The aim is to find, among 12 crystals that contain iron, one with a net spin moment per atom of 1.69 μB (tolerance 0.05 μB). Candidates are calculated one by one using PBE in SIESTA 5.4.2. Before these calculations, all geometries had been optimised using LDA. The candidates and their densities of states near the Fermi level, as obtained in earlier calculations, are as follows:

```
candidate    structure  DOS within 0.2 eV of the Fermi level (states/eV per atom)
Fe2NiPdPt2          Cm                                                        0.9
FeCoNi4Pt2        Pmmm                                                        1.2
Fe2CoNi           Pmmm                                                        1.2
LiFeS2           P-3m1                                                        0.8
FeCoC2O6           R-3                                                        0.7
FeNi3       Cu3Au type                                                        0.7
FePt         CsCl type                                                        1.3
Fe3NiPdPt         P3m1                                                        0.6
Fe3CoNiPd         P4mm                                                        1.0
Cr3Fe2            C2/m                                                        0.9
Li2InFeO4        I-4m2                                                        0.5
FeCoNiPt          P4mm                                                        1.0
```

Earlier results for crystals that contain iron show that those with a higher density of states near the Fermi level mostly have a larger net spin moment per atom, and this guided the choice of candidates. LiFeS2 is calculated first and gives 0.25 μB. With the result too low, the next choice is FePt, which has a higher density of states near the Fermi level (1.3 states/eV per atom). The calculation gives 1.71 μB. The result lies within the tolerance, which makes this the crystal being looked for.